We had 13 crystals of space group Immm and wanted one with a band gap of 1.9 eV, give or take 0.2 eV. Each candidate took its own HSE06@PBE calculation in GPAW 26.7.0, one after the other. We did not relax the structures in these runs. That had been done beforehand with PBEsol. What we knew going in was the mean atomic mass of each candidate, shown below.

| candidate | mean atomic mass (u) |
|---|---|
| ZnSn2F6 | 46 |
| Na5Br2Cl3 | 38 |
| Y4InN5 | 54 |
| K5Br2Cl3 | 46 |
| CsO | 74 |
| Rb2PtSe2 | 105 |
| SnPbBr2O | 100 |
| K2PtS2 | 67 |
| Rb5Br2Cl3 | 69 |
| Si3GeO8 | 24 |
| Si2GeSnO8 | 31 |
| AlGa2N3 | 35 |
| Na2LiF3 | 18 |

We relied on a trend from earlier results for crystals of space group Immm: a higher mean atomic mass mostly came with a smaller band gap.

The search began with Na5Br2Cl3, at 5.5 eV.

It was too high, so we went for a crystal with a higher mean atomic mass. That was CsO, at 74 u, and it came out at 3.4 eV.

The linear estimate from the last two results gave a mean atomic mass of about 100 u for the target. Nearest among the rest was SnPbBr2O, at 100 u, with a result of 2.2 eV.

Since the result was above the target, we moved to a higher mean atomic mass and took Rb2PtSe2 (105 u), which gave 2.0 eV.

That matched the target of 1.9 eV, and the search ended after four runs.